This section searches 13 crystals that contain arsenic for a band gap of 0.83 eV within 0.05 eV. Each candidate is calculated in turn with HSE06@PBE in GPAW 26.7.0. A relaxation with PBE provides the crystal structures used here.

The mean atomic mass of each candidate is already known and appears in the following table.

```json
[
  {"candidate": "Sr3CaLiGaAs4", "structure": "Cm", "mean atomic mass (u)": 67.93},
  {"candidate": "NaAsF4", "structure": "R-3m", "mean atomic mass (u)": 28.98},
  {"candidate": "Al4BiAs3", "structure": "P-4m2", "mean atomic mass (u)": 67.71},
  {"candidate": "ZrAs2S6", "structure": "P4_2/m", "mean atomic mass (u)": 48.16},
  {"candidate": "Ga2AsP", "structure": "Cm", "mean atomic mass (u)": 61.34},
  {"candidate": "AlGa4Sb3AsP", "structure": "Cm", "mean atomic mass (u)": 77.71},
  {"candidate": "Ga3AlAs4", "structure": "Amm2", "mean atomic mass (u)": 66.98},
  {"candidate": "Al3Ga3As2P4", "structure": "Pmm2", "mean atomic mass (u)": 46.99},
  {"candidate": "Ca6SbAsN2", "structure": "Fm-3m", "mean atomic mass (u)": 46.52},
  {"candidate": "Ga6AsP5", "structure": "Pmm2", "mean atomic mass (u)": 54.01},
  {"candidate": "AlIn5AsP5", "structure": "P1", "mean atomic mass (u)": 69.24},
  {"candidate": "Ga4InAs4P", "structure": "Cm", "mean atomic mass (u)": 72.44},
  {"candidate": "Al6As5P", "structure": "Cm", "mean atomic mass (u)": 47.29}
]
```

Earlier results establish a rule that holds for crystals that contain arsenic: as the mean atomic mass rises, the band gap mostly falls. This rule steers the search.

We calculate Al3Ga3As2P4 first and obtain 2.09 eV. We continue with Ga2AsP, whose mean atomic mass is higher at 61.34 u, because the last result is too high. This yields 1.59 eV. The value exceeds the target, so we move to AlIn5AsP5, whose mean atomic mass of 69.24 u is higher. It gives 1.34 eV. Since the result is too high, the next candidate has a higher mean atomic mass. We choose AlGa4Sb3AsP (77.71 u) and obtain 0.82 eV. With this value within the tolerance, the search has found its crystal after four runs.